Which of these 11 crystals of space group P4mm has a Fermi velocity of 2.524 ×10⁵ m/s, to within 0.050 ×10⁵ m/s? We find out by calculating candidates one after another with WC in FLEUR. Structural relaxation was done separately and earlier, with r2SCAN. The mean atomic mass of each candidate is already known and is listed below.

<table>
<tr><th>candidate</th><th>mean atomic mass (u)</th></tr>
<tr><td>CuPtMo2</td><td>112.6</td></tr>
<tr><td>NbAlRhRu</td><td>81.0</td></tr>
<tr><td>NbAlNiRu</td><td>69.9</td></tr>
<tr><td>TiCuRhW</td><td>99.5</td></tr>
<tr><td>TiCuPtW</td><td>122.6</td></tr>
<tr><td>NbGaRhRu</td><td>91.7</td></tr>
<tr><td>TiAlWMo</td><td>88.7</td></tr>
<tr><td>TiAlNiRu</td><td>58.7</td></tr>
<tr><td>CuRuMo2</td><td>89.1</td></tr>
<tr><td>TiCuIrW</td><td>121.9</td></tr>
<tr><td>TiCuRuW</td><td>99.1</td></tr>
</table>

Earlier work on crystals of space group P4mm gives a useful rule of thumb: higher mean atomic mass, mostly lower Fermi velocity. That is what steers the next pick.

1. Starting with TiCuPtW, we get a Fermi velocity of 2.153 ×10⁵ m/s.
2. That is too low, so we move to a crystal with a lower mean atomic mass: CuPtMo2, at 112.6 u. It gives 2.760 ×10⁵ m/s.
3. The straight line through the two most recent results hits the target at about 116.5 u in mean atomic mass. Nearest remaining is TiCuIrW, at 121.9 u, giving 2.509 ×10⁵ m/s.

That matches the target of 2.524 ×10⁵ m/s, and the search ends with this crystal.